### Locating a target Sommerfeld coefficient among crystals of space group Pm-3m

The search concerns 12 crystals of space group Pm-3m, of which one with a Sommerfeld coefficient of 4.16 mJ/(K²·mol of atoms) (within 0.10 mJ/(K²·mol of atoms)) is wanted. Each Sommerfeld coefficient is calculated separately with PBEsol+DMFT in w2dynamics. The geometries were taken from an earlier relaxation with r2SCAN. DMFT describes the paramagnet at 600 K. For each candidate, the maximum instantaneous d-shell moment from earlier calculations is shown in the table.

\begin{tabular}{lr}
\hline
candidate & max. instantaneous moment of a d shell (μB) \\
\hline
Ti3AlC & 1.601 \\
TaV3C4 & 1.744 \\
Ni3IrSi8 & 0.972 \\
Al8Pt7Ru & 1.376 \\
TaNb3B4 & 1.637 \\
Nb15In & 1.750 \\
Ta3NbB4 & 1.636 \\
Ti3SnC & 1.629 \\
InCo3C & 1.446 \\
TiAl3N4 & 1.447 \\
TiV3N4 & 1.844 \\
HfV3N4 & 1.925 \\
\hline
\end{tabular}

Earlier results for crystals of space group Pm-3m show that a larger maximum instantaneous d-shell moment mostly goes with a larger Sommerfeld coefficient. This is used to guide the choice.

The first candidate is Ni3IrSi8, for which a Sommerfeld coefficient of 0.58 mJ/(K²·mol of atoms) is obtained. Too low a value is obtained, so the search moves to a larger maximum instantaneous d-shell moment. For TaV3C4, with 1.744 μB, the result is 1.57 mJ/(K²·mol of atoms). This is too low, so a crystal with a larger maximum instantaneous d-shell moment is taken next: HfV3N4, with 1.925 μB. It gives 4.13 mJ/(K²·mol of atoms). This crystal matches the target of 4.16 mJ/(K²·mol of atoms), and the search is stopped.